## Picking a crystal by linear thermal expansion coefficient at 300 K from crystals that contain antimony

Aim: find which of 13 crystals that contain antimony reaches a linear thermal expansion coefficient at 300 K of 6.9 ×10⁻⁶/K, give or take 0.7 ×10⁻⁶/K. Method PBEsol, program VASP, one crystal at a time.

Earlier calculations give the following formation energy for the candidates:

```
candidate	formation energy (eV/atom)
La4SbAs3 (Pm-3m)	-1.4327
B2SbAs (R3m)	0.2409
Ga3Sb2P (Imm2)	-0.1803
Li2CuSb (F-43m)	-0.4350
AlIn2Sb3 (P3m1)	-0.0732
GaInSb2 (P3m1)	-0.0641
GaB2Sb3 (P3m1)	0.3532
In4Sb3As (P-43m)	-0.0921
Ga4SbAs3 (P3m1)	-0.2279
LiBeSb (P4/nmm)	-0.2193
Ga2SbAs (R3m)	-0.1837
Mg4Ag4BiSb3 (P-43m)	-0.2267
Ga4SbAs2P (P-42m)	-0.2495
```

Among crystals that contain antimony, a higher formation energy has mostly gone with a smaller linear thermal expansion coefficient at 300 K in earlier results, so I let the formation energy guide my choice. The first crystal I calculate is GaInSb2, with a linear thermal expansion coefficient at 300 K of 5.3 ×10⁻⁶/K. Too low. I switch to a lower formation energy, choosing Ga3Sb2P at -0.1803 eV/atom: 6.2 ×10⁻⁶/K. This crystal meets the target of 6.9 ×10⁻⁶/K, and the search is over.